Reaching a target density in IrO2 (rutile) by adjusting the strain along [110] under uniaxial stress

At what strain along [110] under uniaxial stress does the density of IrO2 (rutile) come to 11.53 g/cm³, within 0.01 g/cm³? Calculations with PET-OMat-S in UPET 0.3.1 answer this. The available settings are limited to -3, -2, -1 and 0 %.

We start at 0 % and get 11.32 g/cm³. Our current value is too low, and stretching a crystal usually lowers its density. The search therefore moves to -2 %, which gives 11.46 g/cm³. A linear estimate from the last two runs points to about -3.0 %. The nearest setting we can use is -3 %, and it gives 11.53 g/cm³. This is close enough to the target, and no further runs are needed.

The table below lists all the runs described above, in the order in which they were made.

| strain (%) | density (g/cm³) |
|---|---|
| 0 | 11.32 |
| -2 | 11.46 |
| -3 | 11.53 |